### Control of the change in volume per atom of GaSb (zinc blende) by the pressure

For GaSb (zinc blende), we search for the pressure that gives a change in volume per atom of -4.65 %, within 0.20 %, using r2SCAN+D4 as implemented in VASP 6.6.1. We compute this quantity only at 1, 2, 3 and 4 GPa.

The search begins at 2 GPa, which yields -3.32 %. This lies above the target, and one point cannot show how the value changes, so a second run follows at 1 GPa. It gives -1.75 %. Drawing a straight line through the two latest results places the target at about 2.8 GPa. At the nearest setting, 3 GPa, we find -4.74 %. This result lies within the tolerance, and the search ends.